mBJ calculations in VASP, one candidate at a time, are used to find which of 10 crystals that contain sodium has a band gap of 2.563 eV to within 0.200 eV. Geometry relaxation was done separately, with r2SCAN.

The mean atomic mass is already known for every candidate:

| candidate | mean atomic mass (u) |
|---|---|
| NaY2FeO6 (R-3) | 35.3 |
| K2NaSbCl6 (Fm-3m) | 43.6 |
| NaSrHfNbO6 (F-43m) | 47.8 |
| NaMgAlS3 (C2/c) | 28.4 |
| NaZnCO3F (P-6m2) | 23.9 |
| NaBiSO (I4_1md) | 70.0 |
| BaNaHfBiO6 (F-43m) | 64.4 |
| Na3LiTa4O12 (R32) | 49.6 |
| NaNbO3 (P4/mbm) | 32.8 |
| Na2ZnSiO4 (Pc) | 25.4 |

Among crystals that contain sodium, a higher mean atomic mass has mostly gone with a smaller band gap in earlier results. The search uses this to pick candidates.

Run 1, NaZnCO3F: 6.011 eV. To bring the value down, BaNaHfBiO6 is chosen for its higher mean atomic mass (64.4 u). Result: 2.651 eV. This crystal matches the target within the tolerance, which ends the search after two runs.